**Looking for the right minimum direct gap among crystals that contain silicon**

Using PBE in VASP, we look for a crystal with a minimum direct gap of 1.7 eV, within 0.1 eV, among 14 crystals that contain silicon. The candidates are calculated one by one.

From earlier calculations we already know the mean nearest-neighbour distance of every candidate. Here they are:

| candidate | mean nearest-neighbour distance (Å) |
|---|---|
| HfSi2PbO8 (Pmmm) | 1.9084 |
| Hf3SiO8 (P2/m) | 1.9605 |
| Li2CdSiO4 (C222_1) | 1.8019 |
| Si5Ge (Pmma) | 2.3739 |
| HfSi5C6 (R3) | 1.9100 |
| CdSi2SnO7 (C2) | 1.7330 |
| Si13Ge (R3m) | 2.3694 |
| CaSiGe2S5 (Cm) | 2.3849 |
| Si4Ge (Imma) | 2.3810 |
| SiO2 (Fddd) | 1.6222 |
| Zr2TiSiO8 (Cmmm) | 1.9041 |
| HfSiGe2Sn4O16 (Fmmm) | 1.9540 |
| ZrSiGeN4 (Pm) | 1.8240 |
| Si2GeSnO8 (Cmm2) | 1.8294 |

For crystals that contain silicon, a larger mean nearest-neighbour distance mostly goes with a smaller minimum direct gap, according to earlier results. This helps us decide which candidate to try.

1. We start with HfSi2PbO8. Its minimum direct gap is 0.3 eV.
2. The value is too low, so we choose SiO2, which has a smaller mean nearest-neighbour distance of 1.6222 Å. The calculation gives 5.6 eV.
3. Fitting a straight line through the last two results, the target lies near a mean nearest-neighbour distance of 1.8328 Å. So we try Si2GeSnO8, with a mean nearest-neighbour distance of 1.8294 Å, and obtain 2.1 eV.
4. That is too high, so the next candidate should have a larger mean nearest-neighbour distance: Zr2TiSiO8, with 1.9041 Å. It gives 1.6 eV.

We are within the tolerance now, so the search stops here with this crystal after four runs.